### Determination of the pressure at which GePb8C7 (P3m1) attains a target density

For GePb8C7 (P3m1), the pressure giving a density of 9.53 g/cm³, with a tolerance of 0.03 g/cm³, was searched for. The calculations were carried out at the rev-vdW-DF2 level using Quantum ESPRESSO. The accessible settings are restricted to 0, 2, 4 and 6 GPa, and no runs are possible at any other value.

A first calculation was made at 0 GPa, yielding 9.28 g/cm³.

A value that is too low has been obtained up to this point. Since pressure raises the density, the setting 2 GPa is selected next, and the result is 9.53 g/cm³. The tolerance is met, and the search is concluded with two runs in total.